Here the task is to find which thickness of a film with (11-20) faces gives ZrHfTiN3 (P3m1) a work function of 3.52 eV, within 0.01 eV, and optB88-vdW calculations in CP2K do the work. Before any of this, the structures had been relaxed with a different method, r2SCAN. Keep in mind, though, that runs are possible at 4.7, 6.3, 7.8 and 9.4 Å and nowhere in between.

The first run is at 6.3 Å, and it comes out at 3.43 eV.

That's below the target. Since one run can't tell us the direction, we add a run at 9.4 Å, which gives 3.30 eV.

Since the value moved away from the target, we go to the other side, at 4.7 Å, and the result is 3.52 eV.

That is close enough, and with three runs made the search is finished.